# Tuning the transverse strain of SrZrO3 (I4/mcm) by strain along [001] under uniaxial stress

For SrZrO3 (I4/mcm), I need the strain along [001] under uniaxial stress that brings the transverse strain to −0.41 %, within 0.04 %. The runs use BLYP in SIESTA. The available settings are -1.6, -0.8, +0.8 and +1.6 %, and nothing in between.

First run, at −0.8 %: 0.23 %. So far the result is too high. I know that a crystal that is stretched in one direction usually shrinks across it. That points to +0.8 %, and there I got −0.22 %. From a straight line through the last two runs: about +1.48 %. Next run at +1.6 %, the closest I can use. Result: −0.43 %. This is close enough to −0.41 %. The search ends after three runs.